This page records a search among 14 crystals of space group P-6m2 for a volume per atom of 11.704 Å³ (tolerance 0.800 Å³). Each candidate was calculated individually with PBE+D3(BJ) as implemented in VASP.

The mean atomic mass is available for all candidates and is tabulated here.

| candidate | mean atomic mass (u) |
|---|---|
| GaTlTe2 | 132.33 |
| SnTeS | 92.79 |
| B4PN3 | 14.53 |
| LiVNCl | 26.83 |
| ReMo3S8 | 60.88 |
| AlAuTe2 | 119.79 |
| MoSeS | 68.99 |
| Mo2TeSe3 | 92.74 |
| NbWO4 | 56.79 |
| NbMoSe4 | 84.12 |
| TiWTe2S2 | 91.84 |
| MoSnSe4 | 88.42 |
| ZnGeN2 | 41.51 |
| GaCuSeS | 61.08 |

Among crystals of space group P-6m2, a higher mean atomic mass has in earlier results mostly gone together with a larger volume per atom, and the search makes use of this.

The first candidate is SnTeS, whose volume per atom comes out as 25.260 Å³.

The value lies above the target. LiVNCl, whose mean atomic mass is lower at 26.83 u, is therefore calculated next and gives 11.303 Å³.

The result falls within the tolerance, so this crystal is the one that was looked for, and the search ends after two runs.